The question here is what strain along [001] under uniaxial stress brings the volume per atom of B2AsN (P-4m2) to 9.509 Å³, to within 0.004 Å³. Calculations with WC in SIESTA answer it. Calculations were possible at -1.5, -1, -0.5 and 0 %, and at no other settings.

First run at 0 %: 9.567 Å³. Stretching a crystal usually gives it more volume. Given that the value is too high, -0.5 % is the sensible next setting, and it gives 9.540 Å³. The last two runs, joined by a straight line, hit the target at roughly -1.07 %. -1 % is the nearest setting I can use, and it gives 9.512 Å³. This one is inside the tolerance, and the search ends with three runs.